## Maximum atomic spin moment of crystals that contain cadmium: search for a target value

This section searches 11 crystals that contain cadmium for a maximum atomic spin moment of 6.7 μB, within 0.2 μB. Calculations are done individually with VASP 6.6.1, using PBE+U.

Values of volume per atom for each candidate, from earlier calculations, are listed below.

```
candidate            volume per atom (Å³)
Cd4Ni2O7 (Cmce)                      12.4
CsGdCdTe3 (Cmcm)                     39.7
CdFeCoO4 (Imma)                      11.5
BaCr6Cd2O12 (P-6)                    11.3
ScVCd2O6 (Cmc2_1)                    13.7
Ta2Cd2Ni2O9 (P-3c1)                  12.3
Eu2MgCdP3 (C2/m)                     23.9
MnCd2B2O6 (P-1)                      12.3
Rb4MnCd3F12 (R-3m)                   18.7
KMnCdF6 (Imma)                       15.7
Cd4Fe6MoO16 (C2)                     16.9
```

The selection uses a trend from earlier results for crystals that contain cadmium: where the volume per atom is larger, the maximum atomic spin moment is mostly larger.

1. For Rb4MnCd3F12, the first candidate, the calculated maximum atomic spin moment is 4.7 μB.
2. Below target. Next is Eu2MgCdP3, with a larger volume per atom (23.9 Å³). Result: 6.7 μB.

With this result the target of 6.7 μB is met. This is the crystal sought.